Screening crystals that contain calcium by Debye temperature

The question is which of the 16 crystals that contain calcium reaches a Debye temperature of 371.8 K within 20.0 K. Each candidate gets its own calculation with MACE-MPA-0 in MACE 0.3.16.

Earlier calculations provide the mean nearest-neighbour distance of every candidate. The table shows them.

| candidate | structure | mean nearest-neighbour distance (Å) |
|---|---|---|
| CaPb3 | Cu3Au type | 3.501 |
| CaMgSiCO6 | R3 | 1.595 |
| Ca2CuAsO4 | P4/mmm | 2.140 |
| CaMg3CdO5 | Imm2 | 2.183 |
| Ca6SnPbO2 | Fm-3m | 2.647 |
| CaMgPt3O8 | R3m | 2.076 |
| Ca4AsPO | P4/mmm | 2.570 |
| CaZn3Cu2 | Cmmm | 2.644 |
| CaLi4HgSn2 | R-3m | 2.845 |
| CaAl2 | cubic Laves | 2.984 |
| CaLi6Cl8 | Fm-3m | 2.635 |
| Ca3CdC4O12 | P-1 | 1.509 |
| Ca2CdHgS4 | P3m1 | 2.637 |
| CaPbSe2 | R-3m | 3.026 |
| Ca2ZrHfS6 | Pmc2_1 | 2.583 |
| BaCaZr2O6 | Fm-3m | 2.279 |

In crystals that contain calcium, mean nearest-neighbour distance and Debye temperature mostly move in opposite directions, according to earlier results. So a larger mean nearest-neighbour distance points to a lower Debye temperature. This guides the choice.

The search starts with Ca2CuAsO4, whose Debye temperature is 441.8 K.

The result lies above the target. Next is BaCaZr2O6, with a larger mean nearest-neighbour distance of 2.279 Å. It gives 548.8 K.

This is a step away from the target, contrary to the rule of thumb. The mean nearest-neighbour distance of BaCaZr2O6 did not predict it well. The search continues. Since the value is above the target, I choose CaPbSe2, whose mean nearest-neighbour distance is larger at 3.026 Å. Its result is 227.2 K.

A straight line through the last two results puts the target at a mean nearest-neighbour distance of about 2.690 Å. Of the candidates left, Ca6SnPbO2 is closest, at 2.647 Å. It gives 359.6 K.

This is the crystal sought. The search took four runs.